## Searching crystals that contain nickel for a target density

The aim is to identify one of 15 crystals that contain nickel with a density of 4.933 g/cm³, accurate to 0.200 g/cm³, and LDA calculations in CP2K 2026.2 are carried out candidate by candidate.

Listed below is the known mean atomic mass of each candidate crystal.

```json
[
  {"candidate": "NiO", "structure": "R-3m", "mean atomic mass (u)": 37.35},
  {"candidate": "Ti2AlNiCu12", "structure": "Fmm2", "mean atomic mass (u)": 59.00},
  {"candidate": "CoNiSi2Ge2", "structure": "R3m", "mean atomic mass (u)": 53.18},
  {"candidate": "YNi2Si2", "structure": "I4/mmm", "mean atomic mass (u)": 52.49},
  {"candidate": "ZrNi3", "structure": "Cu3Au type", "mean atomic mass (u)": 66.83},
  {"candidate": "CoNiSi2", "structure": "P2_1", "mean atomic mass (u)": 43.45},
  {"candidate": "Ni3Sb", "structure": "P6_3/mmc", "mean atomic mass (u)": 74.46},
  {"candidate": "NiCu2", "structure": "I4/mmm", "mean atomic mass (u)": 61.93},
  {"candidate": "Al8CoNi3", "structure": "C2/m", "mean atomic mass (u)": 37.57},
  {"candidate": "AlNiCu2", "structure": "P2/m", "mean atomic mass (u)": 53.19},
  {"candidate": "MnNiSb", "structure": "half-Heusler", "mean atomic mass (u)": 78.46},
  {"candidate": "NiGe", "structure": "Pnma", "mean atomic mass (u)": 65.66},
  {"candidate": "Co2Ni2Si3Ge", "structure": "Pm", "mean atomic mass (u)": 49.02},
  {"candidate": "NiS", "structure": "P4/nmm", "mean atomic mass (u)": 45.38},
  {"candidate": "CoNi3Si8", "structure": "P4/mmm", "mean atomic mass (u)": 38.31}
]
```

Earlier results for crystals that contain nickel point to a common trend: where the mean atomic mass is higher, the density is mostly higher as well. This relation guided the choice of candidates.

1. The first calculation, for Co2Ni2Si3Ge, returns 7.027 g/cm³.
2. As the result exceeds the target, the search turns to a crystal with a lower mean atomic mass, namely Al8CoNi3 (37.57 u), and obtains 4.371 g/cm³.
3. Joining the last two results by a straight line suggests a mean atomic mass near 39.99 u. The nearest remaining candidate is CoNi3Si8, with 38.31 u, for which the result is 5.105 g/cm³.

The crystal thus satisfies the requirement, and the search concluded after three runs.